# Selection of a candidate from crystals that contain cadmium on the basis of formation energy

We sought, among 12 crystals that contain cadmium, a crystal with a formation energy of -0.4864 eV/atom, within 0.0800 eV/atom. The formation energy was calculated for one candidate at a time with PBEsol in Quantum ESPRESSO.

The mean nearest-neighbour distance of each candidate, as known from earlier calculations, is listed in the table below.

| candidate | mean nearest-neighbour distance (Å) |
|---|---|
| Mg4CdO5 (Immm) | 2.10 |
| ZrHfCd2O6 (Fm-3m) | 2.20 |
| La2CdNiO6 (R3) | 2.01 |
| Cd2TeSe (P-4m2) | 2.70 |
| Cd2HgSeS2 (P3m1) | 2.55 |
| CdF2 (P6_222) | 2.11 |
| Cd4Te3S (Pm-3m) | 2.94 |
| Zn5CdS6 (P3m1) | 2.33 |
| Be3CdTe4 (P-43m) | 2.50 |
| Li3Cd (Fm-3m) | 2.85 |
| Cd2Rh (P4/mmm) | 2.71 |
| MgZn3Cd2O6 (R3) | 2.00 |

The choice of the next candidate draws on earlier results for crystals that contain cadmium, in which a larger mean nearest-neighbour distance was mostly accompanied by a higher formation energy.

We began with Cd2Rh, obtaining a formation energy of -0.1091 eV/atom.

Since the result is too high, a candidate with a smaller mean nearest-neighbour distance was selected, namely Cd2HgSeS2 (2.55 Å), which gives -0.4639 eV/atom.

Its value matches the target of -0.4864 eV/atom within the tolerance, so this is the crystal being looked for.